Calculations with BEEF-vdW in VASP, carried out for one candidate at a time, are used to find which of 9 crystals of two elements has a density of 5.08 g/cm³ within 0.20 g/cm³.

The following table gives the known mean atomic mass of every candidate.

| candidate | structure | mean atomic mass (u) |
|---|---|---|
| Mg3Sb2 | P-3m1 | 63.3 |
| HgSe | zinc blende | 139.8 |
| AlRu | CsCl type | 64.0 |
| Al2O3 | R-3c | 20.4 |
| ScF3 | ReO3 type | 25.5 |
| SnS2 | CdI2 type | 60.9 |
| In2Au | antifluorite | 142.2 |
| FeI2 | CdI2 type | 103.2 |
| CdS | rock salt | 72.2 |

The choice of candidates rests on a trend seen in earlier results for crystals of two elements, where a higher mean atomic mass mostly comes with a higher density.

Calculated first, HgSe has a density of 7.27 g/cm³.

As the result exceeds the target, the next candidate has a lower mean atomic mass. This is FeI2, at 103.2 u, which gives 4.95 g/cm³.

This crystal thus meets the target of 5.08 g/cm³ within the tolerance and ends the search after two runs.